Which of 12 crystals that contain aluminium has a formation energy of −1.0591 eV/atom, within 0.0900 eV/atom? We calculate the formation energy one candidate at a time with SevenNet-0+D3(BJ) in SevenNet 0.13.0. For each candidate, the table gives the volume per atom known from earlier calculations.

\begin{tabular}{lr}
\hline
candidate & volume per atom (Å³) \\
\hline
AlGaSbN3 (Cc) & 12.92 \\
LaAlO3 (R3m) & 13.41 \\
ScAlIn2O6 (C2/m) & 11.20 \\
Y4AlGaIn4N10 (P2/m) & 12.60 \\
Sc2AlInN4 (I-4m2) & 11.00 \\
Al4GaSb2P3 (R3m) & 23.21 \\
Lu4NbAlO10 (Cc) & 13.82 \\
AlI3O9 (P6\_3) & 14.02 \\
AlGaSbP (I2\_12\_12\_1) & 23.98 \\
Ga3AlAs4 (Cm) & 22.91 \\
Al2GaTl3TeSe5 (Cm) & 28.45 \\
Y3Al2In3N8 (Cm) & 12.33 \\
\hline
\end{tabular}

We let earlier results guide the choice: for crystals that contain aluminium, the formation energy is mostly higher where the volume per atom is larger. The search begins with AlGaSbP and obtains −0.2477 eV/atom. Too high, so we turn to a smaller volume per atom and pick Ga3AlAs4 (22.91 Å³). The result is −0.3432 eV/atom. A linear estimate from the last two results suggests a volume per atom of roughly 14.89 Å³. The closest remaining candidate is AlI3O9 (14.02 Å³), which yields −1.0478 eV/atom. With this the target −1.0591 eV/atom is reached, and this crystal is our answer. The search uses three runs.